For TaNbS4 (P-6m2), I'm looking for the biaxial strain in the (0001) plane that gives a density of states near the Fermi level of 0.913 states/eV per atom ± 0.004 states/eV per atom, using rVV10 in the unnamed plane-wave code. The settings we could run are 0, +0.8, +1.6 and +2.4 %. Nothing in between was computed.

Run 1 at 0 % comes out at 0.858 states/eV per atom. First run: an extreme setting, and the value is too low. There is nothing further out in that direction, so the search moves the other way. +1.6 % gives 0.912 states/eV per atom. Good enough. The search ends here, after two runs in total.